This memo tracks a search over 12 crystals of space group Cm. Target mean nearest-neighbour distance: 2.6587 Å, within 0.0200 Å. Runs use PET-OMat-S+D3(BJ) in UPET 0.3.1, one crystal at a time.

For every candidate, the mean atomic mass is known in advance. It is given below.

\begin{tabular}{lr}
\hline
candidate & mean atomic mass (u) \\
\hline
InBi2SbTe6 & 142.01 \\
Al6SbAs3P2 & 47.53 \\
Sn5Se7S3 & 82.84 \\
GaIn2Se2S & 81.56 \\
HfAlGaMoO8 & 41.59 \\
WMo3S8 & 60.68 \\
Zn2SeS & 60.45 \\
MnCdTe2 & 105.64 \\
MoTeSe & 100.84 \\
YSc3AlN5 & 32.08 \\
Al6Se5S & 49.07 \\
GaAsTeSe2 & 86.04 \\
\hline
\end{tabular}

For crystals of space group Cm, earlier results show a trend: those with a higher mean atomic mass mostly have a larger mean nearest-neighbour distance. The search uses this.

We start with YSc3AlN5. Result: 2.1486 Å.

The value falls short. A crystal with a higher mean atomic mass should help. GaAsTeSe2, at 86.04 u, gives 2.6428 Å.

That matches the target of 2.6587 Å. This is the crystal sought.